**The density of states near the Fermi level of crystals of space group C2/m and the search for a set value**

We have 14 crystals of space group C2/m. We want one whose density of states near the Fermi level is 0.33 states/eV per atom, give or take 0.02 states/eV per atom. The density of states near the Fermi level comes from LDA calculations in GPAW, one crystal after another. These calculations start from structures relaxed with rev-vdW-DF2.

Each candidate has a known mean atomic mass, as follows:

\begin{tabular}{lr}
\hline
candidate & mean atomic mass (u) \\
\hline
B2SbN & 39.35 \\
CrPTe3 & 93.15 \\
TiSn2Se6 & 84.35 \\
Ba2Ge2Se3S3 & 75.30 \\
PdSb2S6 & 60.26 \\
MnPSe3 & 64.56 \\
AlBAs2 & 46.91 \\
MnPTe3 & 93.74 \\
CoAuSn4 & 121.79 \\
SiSeBr2 & 66.72 \\
MoSn2Se6 & 89.69 \\
WSn2Se6 & 99.45 \\
MoSn2Te6 & 122.11 \\
TiPS3 & 35.00 \\
\hline
\end{tabular}

For crystals of space group C2/m, a higher mean atomic mass mostly means a higher density of states near the Fermi level. We use this to choose the next candidate. We calculate CrPTe3 first. It gives 0.38 states/eV per atom. The result is above the target. Next: a crystal with a lower mean atomic mass, namely TiSn2Se6 (84.35 u). Result: 0.34 states/eV per atom. The result is within the tolerance of the target. We have found the crystal.